This section describes a search for the pressure at which the calculated lattice parameter c of SiO2 (P3_221) equals 5.31 Å within 0.01 Å. All runs used PBEsol as implemented in the unnamed plane-wave code. Runs are available at 0, 4, 8 and 12 GPa and at no other settings.

A calculation at 0 GPa gives a value of 5.44 Å. The current value is too high. As pressure usually shortens the lattice parameters, the appropriate next setting is 4 GPa, and this yields 5.31 Å. With the target of 5.31 Å now matched within the tolerance, the search ends after two runs.